Among 9 crystals of space group P2/m, we seek a volume per atom of 15.26 Å³, within 0.70 Å³. Each trial is one PBE calculation in GPAW 26.7.0. The mean atomic mass of each candidate is already known:

```
candidate   mean atomic mass (u)
MgAlSe2I                   67.23
MnCu5                      62.11
TaNbMo2                   116.44
Cs5RbBr6                  102.45
MgCuF3                     28.97
NaCrWS4                    55.30
Nb4Co7Cu                   70.64
MgGaSe2I                   75.77
ZnHgPb6Se8                133.81
```

Earlier results for crystals of space group P2/m show mean atomic mass and volume per atom mostly rising together: a higher mean atomic mass, a larger volume per atom. The next candidate is chosen accordingly.

The search begins with MgAlSe2I, giving 28.52 Å³. To bring the value down, we choose a lower mean atomic mass. MgCuF3 has 28.97 u and gives 13.38 Å³. Too low, so the next pick has a higher mean atomic mass: NaCrWS4, 55.30 u, giving 19.97 Å³. The results so far and the rule guiding the search place the mean atomic mass of the wanted crystal between 28.97 u and 55.30 u. No untried candidate lies in this range, so the search ends without a match. The closest result was that of MgCuF3, at 13.38 Å³.